The target is a mean nearest-neighbour distance of 3.14 Å, within 0.04 Å. The candidates are 15 crystals of space group P4/mmm. Each run uses rev-vdW-DF2 in VASP on one candidate.

The following table gives the mean atomic mass of each candidate, known beforehand.

```
candidate  mean atomic mass (u)
SnPbSO2                      78
Pb2SeS                      131
Ti2AlMo                      55
Sn2TeSe                     111
La2AlCoO6                    46
Ti2GaMo                      65
HfNbN2                       75
ZnSn3O4                      61
Sc2AlGa                      47
Ca2SnPCl3                    48
Ga5Sb4P                      87
K2CdBr2F2                    55
Ca2SnPI3                     87
Al4Ni3Ru                     48
Li2MgCuF6                    22
```

The choice of candidates is guided by earlier results. For crystals of space group P4/mmm, those with a higher mean atomic mass mostly have a larger mean nearest-neighbour distance.

The search starts with Ca2SnPI3. The result is 3.07 Å. Too low a value calls for a higher mean atomic mass. The next candidate is Sn2TeSe, at 111 u. The result is 3.11 Å. The result matches the target of 3.14 Å within the tolerance. The search ends with this crystal.